# Finding a target formation energy among crystals of space group P4/mmm that contain molybdenum

The aim is to find, among 12 crystals of space group P4/mmm that contain molybdenum, one with a formation energy of -0.59 eV/atom, to within 0.09 eV/atom. Candidates are calculated one after another with PBEsol, using VASP.

We already have the mean atomic mass for all candidates, as listed here.

```
candidate   mean atomic mass (u)
Ba2VMoO6                   51.75
Ba2CeMoSe6                 98.46
CaMoSO2                    40.02
ZrHfMo2N4                  64.71
SrMoSO2                    49.53
CoMo                       77.44
Ru2WMo                    120.48
BaMoSO2                    59.47
HfMoC2                     74.62
KYMo2O6                    41.59
TiRu2Mo                    86.49
Ta3NbMo4                  127.44
```

For crystals of space group P4/mmm that contain molybdenum, earlier results suggest that mean atomic mass and formation energy rise together: a higher mean atomic mass usually means a higher formation energy. This is how the candidates are chosen. First calculated: ZrHfMo2N4, giving -1.13 eV/atom. Since the value lies below the target, we take CoMo, whose mean atomic mass is higher at 77.44 u. Its result is 0.00 eV/atom. Through the last two results a straight line suggests a mean atomic mass near 70.79 u. HfMoC2, at 74.62 u, is the nearest of the remaining candidates and gives -0.46 eV/atom. The runs are finished, with no crystal reaching the target. The search rule and the results collected so far suggest a mean atomic mass between 64.71 u and 74.62 u. Among the candidates not yet tried, none falls between these two values. The best result came from HfMoC2, at -0.46 eV/atom.